**The mean nearest-neighbour distance of FeRuSb2O6 (C2/m) as a function of pressure**

Calculations with PET-OMat-S in UPET 0.3.1 are used to find the pressure at which the mean nearest-neighbour distance of FeRuSb2O6 (C2/m) comes to 1.9891 Å, to within 0.0040 Å. Calculations are available only at 0, 5, 10 and 20 GPa.

A first calculation at 0 GPa yields 2.0127 Å.

The value obtained so far is too high. Since pressure usually brings the atoms closer together, the next setting is 10 GPa, which gives 1.9639 Å.

A straight line through the two most recent results suggests the target near 4.8 GPa. The closest available setting is at 5 GPa, and there the value is 1.9916 Å.

The result meets the target of 1.9891 Å within the tolerance, so the search stops after three runs.